# Determination of the pressure at which Ti2SnPbO6 (P4/mmm) attains a prescribed volume per atom

This problem asks for the pressure that brings the volume per atom of Ti2SnPbO6 (P4/mmm) to 12.258 Å³, within 0.040 Å³. Each run is a SevenNet-l3i5 calculation in SevenNet. A run may be performed at each of the settings 0, 3, 6 and 12 GPa, but at no other setting.

At 12 GPa, the first calculation yields 11.740 Å³. The current value is too low. It is known that pressure lowers the volume per atom, so the search continues with 6 GPa, which yields 12.070 Å³. Taking the last two runs and assuming a straight line, the target is expected near 2.6 GPa. The nearest possible setting is 3 GPa, and it gives 12.257 Å³. This is within the tolerance, and the search ends here.